A worked example: share of Mo replaced by Ta and the bulk modulus of Mo (bcc)

Our question: at what share of Mo replaced by Ta does the bulk modulus of Mo (bcc) reach 227.57 GPa, within 4.00 GPa? We answer it with PBEsol calculations in VASP. Keep in mind that we cannot pick any setting we like. Runs exist for 0, 25, 50, 75 and 100 % and nothing else.

The first run is at 100 %. It gives 209.43 GPa. We started at the extreme setting. The value was too low. So we can only move in one direction, and 50 % comes next. It gives 248.07 GPa. A linear estimate gives about 77 %. We pick 75 %, the closest available setting. The run gives 225.94 GPa. That meets the tolerance. No further runs are needed.

Below, each run appears once, in the order in which it was made.

```json
[
  {"share replaced (%)": 100, "bulk modulus (GPa)": 209.43},
  {"share replaced (%)": 50, "bulk modulus (GPa)": 248.07},
  {"share replaced (%)": 75, "bulk modulus (GPa)": 225.94}
]
```